### Solution: choosing the pressure that gives Li6Br3N (Fm-3m) its wanted density

Using PBEsol in VASP, runs at several settings of pressure are made until the density of Li6Br3N (Fm-3m) lies within 0.1 g/cm³ of 3.1 g/cm³. Only the following settings are available: 0, 4, 8, 12 and 16 GPa.

At 0 GPa, the first run gives 2.8 g/cm³.

The value so far is too low. Since pressure raises the density, the next setting is 4 GPa, which gives 3.1 g/cm³. Since this lies within the tolerance of the target value, no further runs are needed.